The objective is to find, among 14 crystals that contain silver, a crystal whose maximum zone-centre phonon frequency without LO shift is 221 cm⁻¹ within 9 cm⁻¹. Each candidate is calculated separately with PBE in GPAW.

For all candidates, the mean atomic mass is available in advance, as given in the following table.

| candidate | mean atomic mass (u) |
|---|---|
| AgSbS2 (R3m) | 73.44 |
| CuAgS (Cmcm) | 67.83 |
| CaAgAs (P-62m) | 74.29 |
| Cd2AgRh (Heusler) | 108.90 |
| YAg2P2 (I4/mmm) | 73.32 |
| Cs2CuAgO2 (C2/m) | 78.21 |
| Li2AgBi (Cmcm) | 82.68 |
| Cs2Ag2IBr5 (Fmm2) | 100.80 |
| Ba2AgSb (Heusler) | 126.07 |
| LiAg (CsCl type) | 57.41 |
| AgTe3 (Im-3m) | 122.67 |
| CeCuAgGe2 (I-4m2) | 91.36 |
| Ag3AuCl4 (P-43m) | 82.80 |
| Ag2Bi (P6/mmm) | 141.57 |

Earlier results for crystals that contain silver show that those with a higher mean atomic mass mostly have a lower maximum zone-centre phonon frequency without LO shift. This guides the choice of the next candidate.

The first candidate is Ba2AgSb, whose maximum zone-centre phonon frequency without LO shift comes out as 87 cm⁻¹.

To raise the result, the next crystal has a lower mean atomic mass: Cs2Ag2IBr5, at 100.80 u. Its calculation gives 215 cm⁻¹.

This is the crystal that was sought, and the search ends.